The aim here is to find the pressure at which the mean nearest-neighbour distance of HfO2 (fluorite) equals 2.188 Å to within 0.001 Å. The calculations use PBE as implemented in Quantum ESPRESSO 7.5. Calculations are available only at 0, 3, 6 and 9 GPa.

The first run, at 0 GPa, gives 2.205 Å.

It is known that pressure usually brings the atoms closer together. Given a result that is too high, the search continued with 3 GPa, which gave 2.196 Å.

A linear estimate from the last two runs places the target near 5.7 GPa. The closest setting that can be used is 6 GPa, and it yields 2.188 Å.

This satisfies the tolerance around the target 2.188 Å, and the search concludes after three runs.